The aim of this part of the work was to locate the pressure for which the lattice parameter a of Al2O3 (R-3c) equals 4.739 Å within a tolerance of 0.002 Å. The calculations were carried out with PET-OMAD-S in UPET 0.3.1. Since runs are possible only at 0, 1.5, 3, 4.5 and 6 GPa, the answer is restricted to these values.

Starting at 0 GPa, we obtain 4.776 Å. It is known that pressure usually shortens the lattice parameters. As the current result was too high, this pointed to 1.5 GPa as the next setting, and the run there gave 4.767 Å. From a linear estimate through the previous two runs, the target should lie at about 6.2 GPa. The closest setting that can be used is 6 GPa, and it gives 4.739 Å. This is close enough to the target of 4.739 Å to fall within the tolerance, which ended the search.